How to set the biaxial strain in the (0001) plane so that MgZn2O3 (P3m1) reaches a chosen mean nearest-neighbour distance

At what biaxial strain in the (0001) plane does MgZn2O3 (P3m1) reach a mean nearest-neighbour distance of 1.962 Å, to within 0.001 Å? Calculations with rigid-ion Morse in LAMMPS can settle this. The choice is limited to -0.75, 0, +0.75 and +1.5 %, so any answer has to be one of those.

Starting at 0 %, the run gives 1.966 Å. At this point the result is too high. The physics helps here: stretching a crystal usually moves its atoms apart. So -0.75 % is the sensible next step, and it returns 1.962 Å. The result is within the tolerance around the target, which ends the search after two runs.